Problem: which of 10 films that contain tungsten has a surface energy of 2.510 J/m², within 0.030 J/m²? We calculate the surface energy one candidate at a time, with EAM in LAMMPS.

For each candidate, the mean nearest-neighbour distance is known from earlier work. We list them here.

```
candidate     crystal structure    film  mean nearest-neighbour distance (Å)
W3Mo(010)                  Immm   4.5 Å                               2.6944
TaWMo(110)                 Fmm2   5.3 Å                               2.6628
TiW2(100)                  C2/m  11.8 Å                               2.6991
AgW2(010)                  Fmmm   8.9 Å                               2.7339
ReW2(001)                  Fmmm  13.3 Å                               2.6783
TaWMo2(110)             Heusler   6.8 Å                               2.7258
TaW(010)                   Cmme   4.6 Å                               2.7280
TiW4(0001)                 R-3m   4.6 Å                               2.6464
TaW2Mo2(110)             I4/mmm   6.8 Å                               2.7131
W4Mo(100)                  C2/m   6.4 Å                               2.6751
```

Earlier results for films that contain tungsten show a trend. Those with a larger mean nearest-neighbour distance mostly have a lower surface energy. We use this to guide the choice.

The first candidate is AgW2(010). Its surface energy comes out as 1.854 J/m². The last result lies below the target. We pick W3Mo(010), since its mean nearest-neighbour distance of 2.6944 Å is smaller. Its result is 2.445 J/m². This is too low. So we choose a crystal with a smaller mean nearest-neighbour distance: W4Mo(100), with 2.6751 Å. It gives 3.100 J/m². We are above the target. We therefore move to a larger mean nearest-neighbour distance. The candidate ReW2(001) has 2.6783 Å and gives 2.498 J/m². The tolerance is met. We have found the crystal after four runs.